We want the share of Zr replaced by Hf at which the band gap of BaZrO3 (cubic perovskite) comes to 3.24 eV, give or take 0.02 eV, and we are finding it with PBE in SIESTA. Before these calculations, we relaxed all structures with LDA. Runs are only possible at 0, 25, 50 and 75 %.

The first run, at 50 %, gives 3.35 eV. Too high so far. To see which way the value moves, we ran a second point at 25 % and got 3.25 eV. That result falls inside the tolerance, which completes the search.